## Which of the crystals that contain aluminium reaches a given Young's modulus

Among 10 crystals that contain aluminium, we look for one with a Young's modulus of 94 GPa within 5 GPa, calculating the Young's modulus with PET-OMat-S in UPET 0.3.1 for one candidate at a time. Earlier calculations give the formation energy of each candidate, as the following table lists.

| candidate | structure | formation energy (eV/atom) |
|---|---|---|
| AlCu7Ag8 | P3m1 | 0.07 |
| AlPt3 | Cu3Au type | -0.70 |
| Al10CoMo | R-3 | -0.16 |
| VAlCoCu | P4mm | -0.22 |
| AlFe4Pd2Bi | R3m | 0.00 |
| Al5CoNi3Ru | Amm2 | -0.65 |
| Sc3Al3Ga2Ir | P-62m | -0.78 |
| ScAl2Ga2InN6 | Cm | -0.86 |
| ScAl4Ga3N8 | R-3m | -0.85 |
| Al5In3Sb4P2N2 | Cm | -0.16 |

For crystals that contain aluminium, earlier results link a higher formation energy to a mostly lower Young's modulus, and the search relies on this link.

The first candidate is AlCu7Ag8, and its Young's modulus comes out as 86 GPa.

Since the result is too low, the next candidate has a lower formation energy. We choose AlFe4Pd2Bi (0.00 eV/atom) and obtain 91 GPa.

With this value within the tolerance, the search has found its crystal after two runs.